The task is to find a crystal with a density of states near the Fermi level of 0.27 states/eV per atom, within 0.01 states/eV per atom, among 9 crystals that contain niobium. Each candidate is calculated separately with vdW-DF-cx in SIESTA.

Earlier calculations give the mean nearest-neighbour distance of every candidate. These values are collected in the following table.

| candidate | structure | mean nearest-neighbour distance (Å) |
|---|---|---|
| TaNbP2 | P4/mmm | 2.52 |
| TiNbO4 | Cmmm | 1.99 |
| NbPt2Se6 | C2/m | 2.56 |
| NbWO5 | I4mm | 1.87 |
| Nb2NiIrSi2 | R-3m | 2.48 |
| NbIr | P4/mmm | 2.79 |
| NbNiS4 | P-6m2 | 2.37 |
| NbVC | P3m1 | 2.09 |
| Nb3Zn | Pmm2 | 2.66 |

For crystals that contain niobium, previous results link the two properties. A larger mean nearest-neighbour distance usually comes with a higher density of states near the Fermi level. This guides the choice. The search starts with TaNbP2. The result is 0.70 states/eV per atom. Since the value is too high, the next candidate should have a smaller mean nearest-neighbour distance. For TiNbO4 (1.99 Å), the result is 0.56 states/eV per atom. Too high a result points to a crystal with a smaller mean nearest-neighbour distance. The choice is NbWO5, with 1.87 Å. It yields 0.27 states/eV per atom. This meets the target of 0.27 states/eV per atom within the tolerance. The crystal sought has been found after three runs.